We search for the pressure that brings the volume per atom of Sb (Pm-3m) to 26.30 Å³, allowing 0.10 Å³, using PET-OMAD-S in UPET. The setting can take the values 0, 1.5, 3, 4.5 and 6 GPa, and runs at intermediate settings are not possible.

We start at 0 GPa and obtain 28.69 Å³.

The value so far is too high. Since pressure lowers the volume per atom, the next run moves to 1.5 GPa. It gives 28.03 Å³.

Drawing a straight line through the last two points gives about 5.4 GPa. The nearest setting we can use, 6 GPa, yields 26.34 Å³.

With this, the target is met and the search is complete.

Below, the runs described above are listed in the sequence in which they were made.

| pressure (GPa) | volume per atom (Å³) |
|---|---|
| 0 | 28.69 |
| 1.5 | 28.03 |
| 6 | 26.34 |